The question is at which share of Cs replaced by Rb the formation energy of Cs4Au7Sn2 (R-3m) reaches −0.2676 eV/atom, within 0.0020 eV/atom. I answer it with PBEsol calculations in CP2K 2026.2. The settings open to me are 0, 25, 50, 75 and 100 %. Nothing in between can be run.

The first run, at 100 %, gives −0.2435 eV/atom. The first run was at the end of the setting range, and its value was too high. With only one direction left, I moved to 75 %, which gave −0.2508 eV/atom.

The straight line through the last two results meets the target at about 17 %. At 25 %, the closest setting, the result is −0.2668 eV/atom. That is within tolerance, so I stopped there.